This entry searches for the strain along [100] under uniaxial stress at which the minimum direct gap of BaTiO3 (P4mm) is 3.69 eV, allowing 0.01 eV. HSE06 calculations in VASP supply the values. All structures had first been relaxed using r2SCAN. The setup allows runs at -1, -0.5, 0, +0.5 and +1 %, with no settings in between or beyond these.

I start at -1 %, which gives 3.71 eV. The value from the first run, taken at an end of the range, was too high. The settings left to try all lie on the same side of it. Of these, 0 % is next, with a result of 3.66 eV. The straight line through the two latest points crosses the target at roughly -0.60 %. At -0.5 %, the nearest setting, the value is 3.68 eV. With this result inside the tolerance, the search is complete after three runs.